Among 8 crystals that contain phosphorus, we look for a minimum direct gap of 2.79 eV within 0.10 eV, calculating one candidate after another with optPBE-vdW in VASP.

Known values of the mean nearest-neighbour distance, from earlier calculations, are as follows:

```json
[
  {"candidate": "Al3SbAsP (Cm)", "mean nearest-neighbour distance (Å)": 2.46},
  {"candidate": "SiBPN4 (R3)", "mean nearest-neighbour distance (Å)": 1.50},
  {"candidate": "Al5InP6 (C222)", "mean nearest-neighbour distance (Å)": 2.40},
  {"candidate": "ZnAlPSe (R3m)", "mean nearest-neighbour distance (Å)": 2.40},
  {"candidate": "B3SbAsP (Cm)", "mean nearest-neighbour distance (Å)": 2.05},
  {"candidate": "ZnInPTe (R3m)", "mean nearest-neighbour distance (Å)": 2.51},
  {"candidate": "BP (zinc blende)", "mean nearest-neighbour distance (Å)": 1.98},
  {"candidate": "Zn2GaPN4 (I-4)", "mean nearest-neighbour distance (Å)": 1.81}
]
```

Earlier results for crystals that contain phosphorus show that those with a larger mean nearest-neighbour distance mostly have a smaller minimum direct gap. This guides the choice of candidates. First, ZnInPTe: the result is 0.24 eV. This is too low, so the next candidate has a smaller mean nearest-neighbour distance: Zn2GaPN4, with 1.81 Å. It gives 2.78 eV. This crystal falls within the tolerance and is therefore the match. The search took two runs.